Which biaxial strain in the (110) plane gives CdO (rock salt) a volume per atom of 13.152 Å³? A deviation of up to 0.020 Å³ is accepted. The volume per atom is calculated with HSE06 in the unnamed code. Calculations can be done for -1, 0, +1 and +2 % and for no other setting.

We start at +2 % and get 13.299 Å³. The result is too high, and stretching a crystal usually gives it more volume. So 0 % is the next setting. It yields 13.026 Å³. Assuming a straight line through the last two runs, the target falls at about +0.9 %. The nearest setting, +1 %, gives 13.159 Å³. This meets the target, 13.152 Å³, within the tolerance. The search took three runs.